**Screening crystals that contain nitrogen by density**

Search among 12 crystals that contain nitrogen for a density of 2.58 g/cm³ within 0.40 g/cm³, calculating one candidate at a time with PBE in GPAW.

The candidates, with mean atomic mass as already known:

\begin{tabular}{lrr}
\hline
candidate & structure & mean atomic mass (u) \\
\hline
ScAlInN3 & Imm2 & 38.13 \\
ZnSnN2 & Pna2\_1 & 53.03 \\
Al2B3N5 & Cm & 15.64 \\
TiSi2N4 & I-42d & 22.87 \\
BaMgAgN & F-43m & 70.88 \\
Ta2Mo2CN3 & P3m1 & 75.98 \\
VMoN2 & P-3m1 & 43.73 \\
ZrTiN2 & R-3m & 41.78 \\
Ta4CN3 & Pm-3m & 97.23 \\
ScAl2InN4 & P4mm & 33.72 \\
ZrHfN2 & P4/mmm & 74.43 \\
Si2N2O & Cmc2\_1 & 20.04 \\
\hline
\end{tabular}

The choice is guided by earlier results for crystals that contain nitrogen: where the mean atomic mass is higher, the density is mostly higher.

Start with ScAlInN3. Its density is 5.73 g/cm³. The result is too high, so Al2B3N5 follows, its mean atomic mass lower at 15.64 u. Result 2.90 g/cm³. This crystal lies within tolerance of the target, and the search is complete.